LDA calculations in GPAW are run on 11 crystals that contain tin, one at a time, until one shows a minimum direct gap of 1.186 eV within 0.030 eV. All structures were taken from an earlier relaxation with r2SCAN+D3(BJ).

Known values of mean atomic mass for all candidates:

| candidate | structure | mean atomic mass (u) |
|---|---|---|
| HfSnS4 | P3m1 | 70.91 |
| SnBiPS6 | R3 | 61.22 |
| ZnSn3O4 | Pmm2 | 60.69 |
| SnF4 | C2/c | 38.94 |
| SnS2 | CdI2 type | 60.94 |
| Sn2Se3S | P-3m1 | 84.40 |
| SnSe2 | Ibam | 92.22 |
| PtSnS4 | P2/m | 73.67 |
| SnSeS | Cm | 76.58 |
| SnSeS | P6_3mc | 76.58 |
| SnSeS | P2/m | 76.58 |

The choice follows a trend from earlier results for crystals that contain tin: where the mean atomic mass is higher, the minimum direct gap is mostly smaller.

1. For SnBiPS6, the first candidate, the calculated minimum direct gap is 0.756 eV.
2. Since the value falls short of the target, we pick ZnSn3O4, with a lower mean atomic mass of 60.69 u. Its result is 1.708 eV.
3. Since the value exceeds the target, we pick SnS2, with a higher mean atomic mass of 60.94 u. Its result is 1.701 eV.

The search is complete without a hit. Its guiding rule, applied to the results, places the mean atomic mass of the wanted crystal between 60.94 u and 61.22 u. All untried candidates fall outside this window. The closest value, 0.756 eV, was found for SnBiPS6.